# SiGe3O8 (C2): finding the share of Ge replaced by Sn that gives the wanted mean nearest-neighbour distance

We look for the share of Ge replaced by Sn at which the mean nearest-neighbour distance of SiGe3O8 (C2) reaches 1.7423 Å, within 0.0060 Å, and answer this with SevenNet-0 calculations in SevenNet 0.13.0. At present the workflow accepts just the settings 0, 33.3, 66.7 and 100 %.

At 0 %, the first calculation yields 1.7073 Å. At the outermost setting the first run gives a value that is too low. The remaining candidates all lie on one side, and the next run, with 66.7 %, gives 1.7458 Å. The value is close enough to 1.7423 Å, so no further runs follow.